I searched 11 tin-doped crystals that contain nitrogen for a maximum gap near the Fermi level of 1.37 eV, allowing 0.20 eV. The calculations were made with PBEsol in the unnamed code, one candidate after another.

The table below lists the change in volume per atom of each candidate, as known from earlier calculations.

| candidate | crystal structure | defect | change in volume (%) |
|---|---|---|---|
| YSc4InN6 | Cm | Sn-doped, cell of 24 atoms | 0.6 |
| SiN2 | Pa-3 | Sn-doped, cell of 48 atoms | 2.9 |
| GaInN2 | Cm | Sn-doped, cell of 36 atoms | 2.2 |
| Y3InN4 | I4/mmm | Sn-doped, cell of 32 atoms | 0.4 |
| PtN2 | Pa-3 | Sn-doped, cell of 24 atoms | 2.4 |
| Y2ScGaN4 | R3m | Sn-doped, cell of 32 atoms | 1.1 |
| Ta3N5 | Cmcm | Sn-doped, cell of 48 atoms | 0.7 |
| Li2PNO2 | Cmc2_1 | Sn-doped, cell of 36 atoms | 5.6 |
| Y2ScInN4 | C2/m | Sn-doped, cell of 32 atoms | −0.5 |
| ZnSiN2 | Pna2_1 | Sn-doped, cell of 32 atoms | 3.5 |
| Zn2PN3 | Cmc2_1 | Sn-doped, cell of 36 atoms | 4.0 |

The search was guided by a trend seen in earlier results for tin-doped crystals that contain nitrogen, namely that a larger change in volume per atom mostly comes with a larger maximum gap near the Fermi level.

The search began with Sn-doped GaInN2, which gave 0.22 eV.

Since this falls short of the target, I turned to a crystal with a larger change in volume per atom, namely Sn-doped ZnSiN2 (3.5 %), and obtained 2.83 eV.

From a linear estimate through the last two results, a change in volume per atom of about 2.8 % would be needed. The nearest candidate left was Sn-doped SiN2, at 2.9 %, giving 4.63 eV.

With Sn-doped SiN2 the result moved the wrong way, contrary to expectation from the change in volume per atom. Other factors evidently play a part, and I carried on with the search. As the value was too high, I moved to Sn-doped PtN2, whose change in volume per atom of 2.4 % is smaller. It gave 1.29 eV.

This is the crystal I was looking for, so the search ends here.